An effective hole mass of 1.494 mₑ is wanted, within 0.070 mₑ. The candidates are 10 crystals of two elements. Each is calculated in turn, with LAK in VASP. Earlier work provides minimum direct gap for each candidate, as listed in the following table.

| candidate | minimum direct gap (eV) |
|---|---|
| ZrO2 (fluorite) | 4.311 |
| CdSe (wurtzite) | 1.263 |
| Ge3C5 (P-43m) | 2.285 |
| CeO2 (fluorite) | 2.240 |
| ZnS (P6_3mc) | 3.026 |
| Nb2O5 (Pmmn) | 3.243 |
| HfO2 (rutile) | 4.601 |
| NaBr (rock salt) | 5.327 |
| GaAs (zinc blende) | 1.022 |
| AlAs (Pa-3) | 1.021 |

Earlier results are available for crystals of two elements. They show that those with a larger minimum direct gap mostly have a larger effective hole mass, and the candidates are chosen accordingly. A first calculation is made for HfO2. It gives 1.969 mₑ. The value is too high. The next candidate, Nb2O5, has a smaller minimum direct gap (3.243 eV). For it, 2.164 mₑ is obtained. The result for Nb2O5 moved away from the target. This goes against the rule of thumb. So the minimum direct gap is not all that counts. The search is continued. Since the value exceeded the target, the next candidate was chosen with a smaller minimum direct gap. The calculation for CeO2 (2.240 eV) yielded 1.494 mₑ. With this crystal, the search is complete after three runs.